Tuning the volume per atom of ZrHfTiN3 (P3m1) by biaxial strain in the (0001) plane

We searched for the biaxial strain in the (0001) plane that brought the volume per atom of ZrHfTiN3 (P3m1) to 10.77 Å³, to within 0.03 Å³, using r2SCAN calculations in VASP 6.6.1. Only a fixed set of settings was available for the simulations: -2.4, -1.2, 0, +1.2 and +2.4 %.

Starting at 0 %, the calculation returned 11.07 Å³. The value so far was too high. Since stretching a crystal usually gives it more volume, the next run used -1.2 %, which gave 10.92 Å³. The last two runs, joined by a straight line, pointed to roughly -2.4 %. At -2.4 %, the closest setting on offer, the result was 10.76 Å³. That was close enough to 10.77 Å³, and the search ended after three runs.